At which biaxial strain in the (010) plane does the mean nearest-neighbour distance of Nb2W3C2N3 (Pm) reach 2.1924 Å, within 0.0010 Å? We answer this with LDA calculations in VASP 6.6.1. Runs are possible only at 0, +1, +2 and +3 %.

At 0 %, the first run gives 2.1758 Å.

So far the value is too low. We know that stretching a crystal usually moves its atoms apart. The search therefore moves to +1 % and obtains 2.1840 Å.

A linear estimate from the last two runs puts the target near +2.0 %. We run at +2 %, the closest setting, and get 2.1925 Å.

This lies within the tolerance. The search stops here, after three runs.